We look for an estimated Vickers hardness of 4.93 GPa, within 0.10 GPa, among 9 crystals that contain antimony. One crystal is calculated at a time. The method is SevenNet-l3i5, and the program is SevenNet. Previously calculated values of the mean nearest-neighbour distance are shown below. Each row is one candidate.

```
candidate,structure,mean nearest-neighbour distance (Å)
AlGa3In2Sb6,Cm,2.723
In4SbAsP2,Pmm2,2.650
Al4GaSb3P2,R3m,2.517
Ga2In3Sb3As2,R3m,2.704
B6Sb3As2P,P31m,2.083
In2SbP,P3m1,2.668
Ga7Sb2As5,R3m,2.507
Al5GaSb5As,Pm,2.634
Ga2InSb3,Cmc2_1,2.716
```

Earlier results for crystals that contain antimony show a trend. Those with a larger mean nearest-neighbour distance mostly have a lower estimated Vickers hardness. This trend guides the choice of candidates.

1. The search starts with Ga2InSb3. The result is 2.41 GPa.
2. The result is below the target. The next candidate should have a smaller mean nearest-neighbour distance. That is Ga7Sb2As5, at 2.507 Å, which gives 3.94 GPa.
3. The value falls short of the target. The search moves to a smaller mean nearest-neighbour distance. B6Sb3As2P has 2.083 Å and gives 10.32 GPa.

Result: none found. The mean nearest-neighbour distance sought lies between 2.083 Å and 2.507 Å, judging by the search rule and the data gathered. Every candidate inside that window has already been tried. The best result belongs to Ga7Sb2As5, at 3.94 GPa.